Finding the biaxial strain in the (100) plane that sets the band gap of ZnSiAs2 (I-42d)

We look for the biaxial strain in the (100) plane at which ZnSiAs2 (I-42d) has a band gap of 0.99 eV, within 0.01 eV. The runs use PBE in GPAW 26.7.0. The relaxed structures come from PBEsol. We can only run the calculations at -3, -2, -1 and 0 %.

Starting at 0 % yields 1.17 eV. The first run used an end setting and gave a value that was too high. Only settings on one side remain. The next is -2 %, which gives 0.99 eV. That matches 0.99 eV within the tolerance, and the search is done.